The band gap across crystals of space group P-1: finding a match to a target

We have 14 crystals of space group P-1 and want one with a band gap of 4.05 eV, give or take 0.20 eV. The band gap is obtained from PBE calculations in VASP 6.6.1, for one candidate after another.

We already have the mean nearest-neighbour distance for each candidate from previous calculations:

| candidate | mean nearest-neighbour distance (Å) |
|---|---|
| ScInN2 | 2.2727 |
| ZrHfCoP | 2.4735 |
| Sr5Sb3O12 | 2.1475 |
| In2PO5 | 1.7858 |
| KInBP2HO9 | 1.5739 |
| YAl10InN12 | 2.0051 |
| ZnHgPt2F12 | 1.9963 |
| TaNbV2O8 | 1.9970 |
| Ba2NaCu2AgO4 | 2.0668 |
| HfTiTaNbO8 | 2.0269 |
| Na4Zn2GeSnO8 | 2.1171 |
| YSc8InN10 | 2.2296 |
| RbInBP2HO9 | 1.5794 |
| TiW2MoSi8 | 2.6228 |

The choice is guided by what earlier results show for crystals of space group P-1, namely that a larger mean nearest-neighbour distance mostly comes with a smaller band gap.

We calculate YSc8InN10 first and obtain 0.46 eV. The result lies below the target. We therefore move to RbInBP2HO9, with a smaller mean nearest-neighbour distance of 1.5794 Å, and obtain 4.03 eV. This is the crystal we were looking for, and the search ends here.